Finding the biaxial strain in the (001) plane that gives WMo3Te7Se (Pm) a set density

We want to find the biaxial strain in the (001) plane at which the density of WMo3Te7Se (Pm) reaches 7.89 g/cm³, within 0.01 g/cm³. We answer this with calculations using rev-vdW-DF2 in VASP. Only the following settings are possible for the runs: 0, +0.8, +1.6 and +2.4 %.

The first run is at 0 %. It gives 7.97 g/cm³. The value so far is too high. We know that stretching a crystal usually lowers its density. So the next run used +0.8 %. It gave 7.93 g/cm³. Fitting a straight line to the last two runs, we expect the target at about +1.60 %. We run at +1.6 %, as close as we can get. The result is 7.88 g/cm³. So the target of 7.89 g/cm³ is met within the tolerance. It took three runs.

Every run from the steps above appears in the table below, with the first run at the top.

```
strain (%)  density (g/cm³)
0                      7.97
0.8                    7.93
1.6                    7.88
```